## Screening crystals that contain calcium by elastic constant C44

Here is the search for an elastic constant C44 of 55.4 GPa, within 2.0 GPa, among 11 crystals that contain calcium. The elastic constant C44 was calculated for one candidate at a time, with PET-OMat-S in UPET 0.3.1.

The candidates' mean nearest-neighbour distances, from calculations done earlier, are set out in this table:

```
candidate	structure	mean nearest-neighbour distance (Å)
Ca2MgCdO4	P3m1	2.182
CaMnPb	P4/nmm	3.019
CaSm	P4/mmm	3.606
Ca2PbN2	I4/mmm	2.316
BaCaMn2O6	P4/mmm	2.107
Ca3SeS2	P-6m2	2.882
Ca2CrReO6	Fm-3m	2.113
CaSc2GeO6	Fm-3m	2.212
Na3CaYS4	P-43m	2.707
CsCaCl3	cubic perovskite	2.961
Ca2HgSb	Heusler	3.322
```

Earlier results for crystals that contain calcium show that those with a larger mean nearest-neighbour distance mostly have a lower elastic constant C44, and I used that to guide the choice.

1. I started with BaCaMn2O6, which came out at 83.2 GPa.
2. That is too high, so the next candidate had a larger mean nearest-neighbour distance: Na3CaYS4, at 2.707 Å. It gave 14.4 GPa.
3. A linear estimate based on the last two runs points to a mean nearest-neighbour distance of about 2.349 Å, so I took Ca2PbN2, whose mean nearest-neighbour distance of 2.316 Å is the nearest remaining. It gave 52.4 GPa.
4. Going by a straight line through the last two results, the target should lie at a mean nearest-neighbour distance near 2.285 Å. I chose CaSc2GeO6 (2.212 Å), the closest of those not yet tried, and got 15.5 GPa.
5. The result for CaSc2GeO6 moved away from the target, against the rule of thumb, so the mean nearest-neighbour distance is clearly not all that counts. Since the result is below the target, I picked Ca2CrReO6, whose mean nearest-neighbour distance is smaller, at 2.113 Å. It came out at 56.7 GPa.

This crystal fits the target, so no further candidates needed checking.